The question here is which share of Ni replaced by Pt gives Ni8Si3Ge (Pm) a lattice parameter a of 5.2908 Å, within 0.0700 Å. It is answered by a series of PBE calculations in VASP. Calculations are available only at the settings 0, 12.5, 62.5, 75 and 100 %.

The search begins at 0 %, where the result is 5.0781 Å. The result of the first run, made at an end of the range, is too low. Only settings on one side are left, and 62.5 % comes next, giving 6.2602 Å. A straight line fitted to the previous two runs crosses the target at about 11 %. The next calculation uses the closest available setting, 12.5 %, and yields 5.3157 Å. That result is within the tolerance, and the search is complete after three runs.